This search looks for the share of Hf replaced by Zr that gives HfWN2 (P-6) a lattice parameter c of 5.9228 Å, to within 0.0020 Å. Each run is a PET-OMat-S calculation in UPET. Calculations are available only at 0, 33.3, 66.7 and 100 %.

The first run, at 66.7 %, gives 5.9087 Å. The value is below the target. The direction is not yet known, so a second run follows at 100 %. The result is 5.9238 Å. The value is within the tolerance of the target, so the search stopped.